### Finding a wanted density among crystals of the ReO3 type

In this section I look among 13 crystals of the ReO3 type for one whose density is 3.28 g/cm³, to within 0.10 g/cm³. Each candidate was calculated in turn with PBE, using the unnamed plane-wave code. The candidates and their known mean atomic masses are as follows.

| candidate | mean atomic mass (u) |
|---|---|
| SiO3 | 19.02 |
| Nb3Ag | 96.65 |
| BiF3 | 66.49 |
| ScCl3 | 37.83 |
| WS3 | 70.00 |
| WSe3 | 105.19 |
| SnCl3 | 56.27 |
| Ga3C | 55.29 |
| MoSe3 | 83.22 |
| OsBr3 | 107.49 |
| WTe3 | 141.66 |
| SnH3 | 30.43 |
| MnBr3 | 73.66 |

For crystals of the ReO3 type, previous results indicate that the density is mostly higher when the mean atomic mass is higher. This tells me which candidate to take next. The search starts with MoSe3. Its density is 4.57 g/cm³. As the value is too high, I went on to Ga3C, whose mean atomic mass of 55.29 u is lower. The calculation gives 4.38 g/cm³. Since the value exceeds the target, the next candidate should have a lower mean atomic mass. I chose SnH3 (30.43 u) and obtained 3.25 g/cm³. With this, I have found the crystal sought. The search took three runs.